I want to find the share of In replaced by Al at which GaIn2Se2S (Cm) has a lattice parameter b of 3.725 Å, to within 0.010 Å. The runs use PBE+D3(BJ) in VASP 6.6.1. The setup allows runs at 0, 25, 50, 75 and 100 %, with no settings in between or beyond these.

At 100 % the result is 3.687 Å. The starting point was the extreme setting, and the value it produced was too low. Because no setting lies further out, the remaining candidates are all on one side. Running 75 % gives 3.726 Å. The target of 3.725 Å is now met within the tolerance, so the search ends after two runs. Between the runs, an interpolation puts the exact value of 3.725 Å at about 75.6 %.